## Setting the in-plane stress of TaNbCN (P-6m2) by adjusting the biaxial strain in the (0001) plane

At what biaxial strain in the (0001) plane does TaNbCN (P-6m2) reach an in-plane stress of -12.024 GPa, to within 1.000 GPa? Calculations with PET-MAD-S 1.6 in UPET 0.3.1 answer this. Only the settings -2, -1, +1 and +2 % are available for runs.

The first run, at +1 %, gives 5.285 GPa. As more stretching needs more tensile stress, and the result so far is too high, -1 % is tried next. It yields -5.674 GPa.

From a straight line through the last two runs, the target should lie near -2.2 %. A run at -2 %, the nearest setting on offer, gives -11.717 GPa. That is within the tolerance, and the search is complete.